The pressure is sought at which Ba3ZrTi2O9 (Pmm2) has a volume per atom of 13.48 Å³ (tolerance 0.07 Å³). Runs are done with PBE in CP2K. The search is confined to 0, 4, 8 and 16 GPa, since runs are possible at these settings only.

Run 1 at 4 GPa: 13.79 Å³.

The result so far is too high, and pressure lowers the volume per atom. On that basis the search continues with 16 GPa, which returns 12.86 Å³.

A straight line through the two latest points meets the target near 8.0 GPa, so 8 GPa is chosen. Result: 13.43 Å³.

8 GPa gives 13.43 Å³, which is within tolerance. The search is complete after three runs.